Among 12 platinum-doped crystals, we are looking for one with a change in volume per atom of 2.13 %, within 0.08 %. We compute the change in volume per atom for one crystal after another, using PBEsol in the unnamed code.

From earlier calculations, we already know the distance to the site's neighbours of each candidate:

| candidate | crystal structure | defect | mean distance to neighbours (Å) |
|---|---|---|---|
| CoNiSi4 | P4/mmm | Pt-doped, cell of 24 atoms | 2.44 |
| In3Pd2 | P-3m1 | Pt-doped, cell of 30 atoms | 2.88 |
| SiC | zinc blende | Pt-doped, cell of 32 atoms | 2.05 |
| LuOs3B2 | P6/mmm | Pt-doped, cell of 36 atoms | 2.21 |
| TaPd3 | I4/mmm | Pt-doped, cell of 36 atoms | 2.77 |
| RhMo | R-3m | Pt-doped, −1% biaxial strain in the (0001) plane, cell of 32 atoms | 2.73 |
| Cu2ZnSnS4 | I-42m | Pt-doped, cell of 32 atoms | 2.32 |
| MnPd | CsCl type | Pt-doped, cell of 32 atoms | 2.64 |
| GeO2 | P4_2/mnm | Pt-doped, cell of 24 atoms | 1.97 |
| SiO2 | P4_12_12 | Pt-doped, cell of 24 atoms | 1.90 |
| InGaZnO4 | R3m | Pt-doped, cell of 28 atoms | 2.03 |
| FeCo3 | P-6m2 | Pt-doped, cell of 36 atoms | 2.52 |

For platinum-doped crystals, earlier results suggest that a larger distance to the site's neighbours mostly goes with a smaller change in volume per atom. That tells us which candidate to try. We begin with Pt-doped FeCo3. The calculation gives 1.54 %. This is below the target. The next crystal is Pt-doped Cu2ZnSnS4, whose distance to the site's neighbours of 2.32 Å is smaller. It gives 0.16 %. With Pt-doped Cu2ZnSnS4 we actually got further from the target, which the rule of thumb didn't predict. Clearly the distance to the site's neighbours doesn't decide everything. As the result falls short of the target, Pt-doped SiO2, with a smaller distance to the site's neighbours of 1.90 Å, is calculated next and gives 2.10 %. That settles it: this is the crystal we were looking for, found after three runs.